**BN (wurtzite): tuning the volume per atom through the strain along [1-100] under uniaxial stress**

The target is a volume per atom of 5.736 Å³ for BN (wurtzite), with a tolerance of 0.010 Å³. The setting to be varied is the strain along [1-100] under uniaxial stress. All runs use LDA in SIESTA. The choice of setting is limited. A run can be made at -2.4, -1.2, 0, +1.2 and +2.4 % only.

The first run, at 0 %, gives 5.799 Å³. So far the result is too high. It is known that stretching a crystal usually gives it more volume. The search therefore moves to -1.2 %. The value there is 5.742 Å³. This lies within the tolerance of the target, so the search ends.